One at a time, 13 crystals of space group I-4m2 are calculated with PBEsol in VASP until one reaches a minimum direct gap of 4.4 eV, within 0.1 eV. From earlier calculations, the candidates have the following formation energies:

\begin{tabular}{lr}
\hline
candidate & formation energy (eV/atom) \\
\hline
BaCu4PbO4 & -1.01 \\
TaAlSi2O8 & -2.84 \\
ZrTiGe2O8 & -2.47 \\
MgHg2S3 & -0.58 \\
Sc3Si2N3O4 & -2.25 \\
Zn5SeS4 & -0.78 \\
B3AsN2 & -0.31 \\
Cd5Se4S & -0.57 \\
Cd3TeS2 & -0.51 \\
Cd2PbSe3 & -0.44 \\
LiBeAgS2 & -0.55 \\
Mg3Se2S & -1.28 \\
NbAlSi2O8 & -2.79 \\
\hline
\end{tabular}

Within crystals of space group I-4m2, earlier results indicate that the minimum direct gap is mostly smaller where the formation energy is higher. This guides which candidate comes next. The first run, on Cd3TeS2, yields 0.5 eV. This is too low, so the next candidate has a lower formation energy: TaAlSi2O8, at -2.84 eV/atom. It gives 4.3 eV. With this result, the crystal sought is found after two runs.